We want the change in volume per atom of KI (rock salt) to be -6.5 %, within 0.6 %. The question is which pressure gives this. Calculations with PBEsol in VASP 6.6.1 answer it. Calculations are available only at 1, 2, 3 and 4 GPa.

Start with 2 GPa. The calculation returns -11.4 %.

We are too low, but one run cannot show the way. The next run is at 3 GPa. It gives -15.1 %.

By a linear estimate, the target is reached at about 0.7 GPa. We take 1 GPa, the nearest setting. The run gives -6.7 %.

The target of -6.5 % is reached within the tolerance. The search ends after three runs.

All runs so far are collected in the following table, in order.

| pressure (GPa) | change in volume (%) |
|---|---|
| 2 | -11.4 |
| 3 | -15.1 |
| 1 | -6.7 |